Matching a wanted mean nearest-neighbour distance across crystals that contain tellurium

Which of 12 crystals that contain tellurium has a mean nearest-neighbour distance of 2.92 Å within 0.02 Å? Mean nearest-neighbour distance is calculated one candidate at a time with PET-OMat-S+D3(BJ) in UPET 0.3.1. Mean atomic mass, already known, for each candidate:

```
candidate              mean atomic mass (u)
Bi2TeSeS (C2/m)                      131.32
MoTeSe (Cm)                          100.84
ZnCdTe2 (P3m1)                       108.25
InSbTe2Se (R3m)                      114.15
Zn10TeSe3S6 (P1)                      60.53
Cd6Te5Se (P31m)                      115.95
Zn3CdTe4 (P-43m)                     102.37
Bi2Te3 (R-3m)                        160.15
K2Te (antifluorite)                   68.60
AlInCdTe4 (I-4)                      109.23
AlAgTeSe (I2_12_12_1)                 85.36
Sb4As4Te6Se5S (P-1)                   98.96
```

In earlier results for crystals that contain tellurium, mean atomic masses and mean nearest-neighbour distances mostly rise together: a higher mean atomic mass usually means a larger mean nearest-neighbour distance. This guides the choice. The first candidate, AlAgTeSe, gives 2.53 Å. Since the target is undershot, the next candidate is Cd6Te5Se, whose mean atomic mass is higher at 115.95 u, and it returns 2.75 Å. Linear estimate: mean atomic mass of about 139.59 u. Closest remaining candidate Bi2TeSeS (131.32 u) gives 2.91 Å. Close enough to 2.92 Å, so this is the crystal sought.